The pressure needed for a set lattice parameter c of KBiO2 (R-3m)

Which pressure brings the lattice parameter c of KBiO2 (R-3m) to 18.474 Å within 0.040 Å? PET-OMat-S runs in UPET decide it. Choice of setting is restricted to 0, 2.5, 5 and 7.5 GPa.

At 7.5 GPa the result is 18.250 Å. Pressure usually shortens the lattice parameters. With the value too low, this points to 2.5 GPa, which gives 18.703 Å. The last two points, joined by a straight line, give about 5.0 GPa. Closest available is 5 GPa, giving 18.463 Å. That meets the target of 18.474 Å within tolerance after three runs. Search complete.